Using r2SCAN in VASP, we search for the pressure at which the mean nearest-neighbour distance of V3Ag (Cu3Au type) comes to 2.701 Å, allowing a deviation of 0.002 Å. The calculations cover only the settings 0, 2.5, 5 and 7.5 GPa.

The first run, at 0 GPa, gives 2.725 Å.

The value so far is too high. Since pressure usually brings the atoms closer together, the next run moves to 5 GPa, which gives 2.701 Å. The value falls within the tolerance, which concludes the search.